Using PET-OMat-S in UPET, we search for the strain along [0001] under uniaxial stress that brings the uniaxial stress of TaWMo2N4 (P3m1) to -5.3 GPa, accepting any result within 0.6 GPa. The setup allows runs at -1, -0.5, +0.5 and +1 % only, and nothing in between.

Our first calculation was done at +0.5 %. It gives 3.5 GPa. Our current value was too high. Physics helps here: more stretching needs more tensile stress. That fixes the side of the next setting, -0.5 %, and the run there gave -2.6 GPa. From a linear estimate through the last two points, the target lies near -0.94 %. We ran the closest available setting, -1 %, and obtained -5.6 GPa. The value is within the tolerance, and we stopped the search at this point, after three runs in total.